The aim was to find the share of Te replaced by Se for which the lattice parameter b of SnSb2Te4 (C2/m) equals 4.3261 Å to within 0.0100 Å. To this end, r2SCAN+rVV10 calculations were run with VASP. For this search, computations are limited to the settings 0, 8.3, 41.7 and 75 %.

The search was started at 0 %. The result was 4.3445 Å. A value above the target was obtained in the first run, which used a setting at one end of the range. The search is therefore continued on the one remaining side, with 8.3 %. The result is 4.3200 Å. The tolerance is met, and the search is concluded with two runs in total. The setting at which exactly 4.3261 Å would be obtained is estimated by interpolation at about 6.23 %.